The aim is to find which of 13 crystals that contain aluminium has an effective hole mass of 0.193 mₑ, within 0.040 mₑ. The effective hole mass is calculated with PBE in GPAW, one candidate at a time. The following table summarizes the minimum direct gap of the candidates, as obtained in earlier calculations.

```
candidate,structure,minimum direct gap (eV)
AlGaCu2S4,I-4,1.04
AlAsO3,R3m,4.52
Al2GaP3,I-4m2,1.84
AlGaCO,P6_3mc,0.66
BaHfAl2O6,R32,3.17
Al2GaSbAs2,I-4m2,0.77
Al3AsP2,I-4m2,1.89
SrAl4PbTe8,P422,1.66
Al3Ga3SbAs5,Cm,0.40
Al4As3P,P-43m,1.39
Al4GaSb5,Cm,0.90
Al2Ga2AsP3,Pm,1.38
Al2GaSbAs2,Cm,0.69
```

Among crystals that contain aluminium, a larger minimum direct gap has mostly gone with a larger effective hole mass in earlier results, and the search makes use of this.

For the first candidate, AlAsO3, the calculated effective hole mass is 1.446 mₑ.

This is too high, so the next candidate should have a smaller minimum direct gap: Al4GaSb5, with 0.90 eV. It gives 0.133 mₑ.

A linear estimate from the last two results suggests a minimum direct gap of roughly 1.07 eV. The closest remaining candidate is AlGaCu2S4 (1.04 eV), which yields 0.526 mₑ.

The interval from 0.90 eV to 1.04 eV is where, according to the results and the guiding rule, the minimum direct gap of the wanted crystal should lie. None of the candidates not yet computed falls inside it, and the search therefore ended without a result. Its closest approach was Al4GaSb5, at 0.133 mₑ.